### Solution: picking one of the crystals that contain zinc with a set band gap

Using rSCAN in VASP 6.6.1, candidates among 8 crystals that contain zinc are calculated one by one until one has a band gap within 0.08 eV of 1.68 eV. All structures come from an earlier relaxation with PBE, a different method. The table gives the known mean atomic mass of the candidates:

| candidate | structure | mean atomic mass (u) |
|---|---|---|
| Zn5Se2S3 | R3m | 58.1 |
| Mg4Zn3O7 | R3m | 29.0 |
| ZnCuTe2 | Pmc2_1 | 96.0 |
| MgZn4Te4Se | Imm2 | 87.5 |
| Mg2Zn3CdO6 | P3m1 | 37.8 |
| Cs3K3ZnSe4 | P6_3mc | 81.6 |
| ZnSn2Te3 | P-3m1 | 114.3 |
| MgZnSeS | R3m | 50.2 |

Among crystals that contain zinc, a higher mean atomic mass has mostly gone with a smaller band gap in earlier results, so the search uses this as a guide.

Starting with Mg4Zn3O7, the result is 2.82 eV.

Above the target: a higher mean atomic mass is needed, and Zn5Se2S3, at 58.1 u, gives 1.92 eV.

That is too high, so a crystal with a higher mean atomic mass comes next: Cs3K3ZnSe4, with a mean atomic mass of 81.6 u. It gives 1.97 eV.

This is a step in the wrong direction: Cs3K3ZnSe4 does not follow the rule of thumb, showing that mean atomic mass is not the only factor. The search continues. To bring the value down, MgZn4Te4Se is taken next, since its mean atomic mass is higher (87.5 u). The result is 1.66 eV.

The search therefore ends here, after four runs, with the crystal that reaches 1.68 eV.